Setting the mean nearest-neighbour distance of WMoN2 (Cm) through the choice of share of Mo replaced by Al

Which share of Mo replaced by Al gives WMoN2 (Cm) a mean nearest-neighbour distance of 2.0601 Å, within 0.0050 Å? Runs with PET-OMat-S in UPET 0.3.1 settle it. Calculations are limited to the settings 0, 33.3, 66.7 and 100 %.

The first run, at 100 %, gives 2.0499 Å.
The first run used an end setting of the range and its result was too low, so only settings on one side remain. The next is 33.3 %, which gives 2.1080 Å.
The target lies between the results at 33.3 % and 100 %, so the next run is at 66.7 %: 2.0737 Å.
Result: no suitable setting. The target 2.0601 Å falls between the results of the adjacent settings 66.7 % and 100 %, both outside the tolerance. Best is 100 %, with 2.0499 Å, and a linear estimate gives about 86 %.